# Setting the work function of HfWN2 (P-6m2) by thickness of a film with (11-20) faces

For HfWN2 (P-6m2), the thickness of a film with (11-20) faces is varied until the work function equals 4.153 eV within 0.010 eV. Each run is a PBEsol calculation in VASP. The set of permitted settings is 4.4, 5.8, 7.3 and 8.8 Å. Runs outside this set are not possible.

The search starts at 4.4 Å, which gives 4.067 eV. The first run used an end setting of the range and the result was too low. Only settings on one side remain. The next run uses 5.8 Å, which gives 4.151 eV. Result accepted: 4.151 eV at 5.8 Å. This meets the target after two runs.